The aim was to find the biaxial strain in the (001) plane at which ZnNi (P4/mmm) has a minimum optical phonon frequency of 211 cm⁻¹, to within 1 cm⁻¹, using PET-OMAD-S calculations in UPET 0.3.1. Calculations are available only at -2.4, -1.6, -0.8 and 0 %, so the answer is limited to these settings.

Starting at 0 %, we obtain 220 cm⁻¹. With the first run at an extreme setting giving too high a value, there was only one way to go, and -0.8 % was run next, giving 218 cm⁻¹. Since the value moved toward the target without reaching it, we went on to -2.4 %, which yields 211 cm⁻¹. This lies within the tolerance around the target of 211 cm⁻¹, so the search ends after three runs.

For reference, the runs just described are summarised below in the order in which they were performed.

```
strain (%)  min. optical phonon at Γ (cm⁻¹)
0                                       220
-0.8                                    218
-2.4                                    211
```